We want to find the biaxial strain in the (001) plane at which TiSi2O6 (C2) has a minimum direct gap of 4.31 eV, within 0.01 eV. The runs are done with PBE, using Quantum ESPRESSO 7.5. We should keep in mind that runs can only be made at the following settings: -3, -2, -1 and 0 %.

We begin at 0 % and obtain 4.28 eV. The first run used a setting at one end of the available range, and its value came out too low. Only settings on one side remain, so the next run uses −1 %. It gives 4.31 eV. The result is close enough to the target of 4.31 eV, and no further runs are needed.